CuAgGeS3 (Cm): finding the biaxial strain in the (001) plane that gives a wanted mean nearest-neighbour distance

We looked for the biaxial strain in the (001) plane at which the mean nearest-neighbour distance of CuAgGeS3 (Cm) comes to 2.281 Å, allowing a tolerance of 0.001 Å. Each run used r2SCAN in GPAW. Calculations are available only at the following settings: -2.25, -1.5, -0.75 and 0 %.

A first calculation at 0 % yields 2.284 Å. The value so far is too high. Since stretching a crystal usually moves its atoms apart, the next setting to try is -1.5 %, which gives 2.277 Å. A straight-line estimate through the last two runs lands at about -0.64 %. Since -0.75 % is the nearest available setting, that was run next, giving 2.281 Å. That meets the target within the tolerance, which ends the search after three runs.